We determine, with PBEsol in GPAW, the strain along [001] under uniaxial stress at which YPtBi (half-Heusler) attains a mean nearest-neighbour distance of 2.8761 Å to within 0.0005 Å. The accessible settings are restricted to -0.8, 0, +0.8 and +1.6 %.

Starting at +0.8 % gives 2.8792 Å. Because stretching a crystal usually moves its atoms apart, a value that is too high points to -0.8 %. It gives 2.8732 Å.

The last two results, joined by a straight line, meet the target near -0.03 %. At 0 %, the closest available setting, the value is 2.8761 Å. With 2.8761 Å, the run at 0 % meets the target. The search took three runs.